Which of 9 crystals that contain zirconium has a net spin moment per atom of 0.492 μB, within 0.010 μB? The net spin moment per atom is computed one candidate at a time with PBE in Quantum ESPRESSO. The crystal structures used here were relaxed with PBEsol first. Previous calculations provide the density of states near the Fermi level for each candidate, listed below.

| candidate | structure | DOS within 0.2 eV of the Fermi level (states/eV per atom) |
|---|---|---|
| Zr2VN | P6_3/mmc | 1.0 |
| ZrRu2N3 | I4/mmm | 0.5 |
| Zr2VMo2N5 | R3m | 0.5 |
| ZrCo2PbO6 | P4/mmm | 0.3 |
| ZrTi2PbO6 | I-42m | 0.5 |
| ZrVTe8 | P422 | 0.4 |
| Ca2ZrMnBi4 | P-4m2 | 0.5 |
| Zr2CrN | P6_3/mmc | 0.6 |
| ZrHfVN3 | Imm2 | 0.4 |

For crystals that contain zirconium, previous calculations show density of states near the Fermi level and net spin moment per atom mostly rising together: a higher density of states near the Fermi level, a larger net spin moment per atom. The choice follows from that.

Starting with Ca2ZrMnBi4: 0.361 μB. Too low. A higher density of states near the Fermi level should help, so the next candidate is Zr2CrN, with a density of states near the Fermi level of 0.6 states/eV per atom. It gives 0.498 μB. This crystal fits, so the search stops.